The aim here is to find the biaxial strain in the (001) plane at which BAs (zinc blende) has a Poisson's ratio of 0.1280, give or take 0.0020, using calculations with PBEsol in Quantum ESPRESSO 7.5. Only certain settings are open to the calculations here, namely 0, +0.75, +1.5 and +2.25 %.

At 0 %, the starting point, the result is 0.1482. The search began at an extreme setting, and the result came out too high. That leaves settings on one side only. Trying +0.75 % next gives 0.1404. Drawing a straight line through the two most recent results puts the target near +1.94 %. We run at +2.25 %, the closest setting on offer, and get 0.1251. The target lies between the results at +0.75 % and +2.25 %, so the next run is at +1.5 %, between the two. It gives 0.1327. The search ends without a match. The target of 0.1280 lies between the results for +1.5 % and +2.25 %, which are neighbouring settings, but neither comes within the tolerance. The closer of the two is +2.25 %, at 0.1251, and a straight line between the two results would reach the target at about +1.96 %.